The question is at what share of Bi replaced by Sb the maximum zone-centre vibration frequency of CdSnBi2 (I-42d) reaches 168.87 cm⁻¹, to within 1.00 cm⁻¹. It is answered by calculations with PET-MAD-S 1.6 in UPET 0.3.1. Runs can only be done at 0, 25, 50 and 75 %. Nothing in between is available.

A first calculation at 75 % comes out at 178.49 cm⁻¹. As the opening run used the end-most setting and the result was too high, the search can only go one way from here. 25 % gave 168.97 cm⁻¹. That is within the tolerance of the target, so the search stops here after two runs.